Calculations with PBE in CP2K were used to determine the biaxial strain in the (0001) plane at which the strain normal to the plane of Hf2Ta2NbC5 (R-3m) reaches −1.0 %, within 0.1 %. No settings other than -2, -1, +1 and +2 % were considered in the calculations.

The value obtained in the first run, at −2 %, is 1.2 %. The next run used −1 %, which gave 0.6 %. This setting was chosen on the side indicated by physics, since a crystal that is stretched in a plane usually gets thinner across it and the preceding value was too high. The last two runs, joined by a straight line, place the target at about +1.7 %. At +2 %, the nearest setting available, −1.2 % is obtained. The results at −1 % and +2 % bracket the target. A run at +1 %, in between, gives −0.6 %. The closest result, −1.2 %, was obtained with +2 %, but it lies outside the tolerance, as does the result for the other neighbouring setting. Of the two settings, +1 % and +2 %, neither reaches −1.0 %, which lies between their results. Linear interpolation gives about +1.7 %.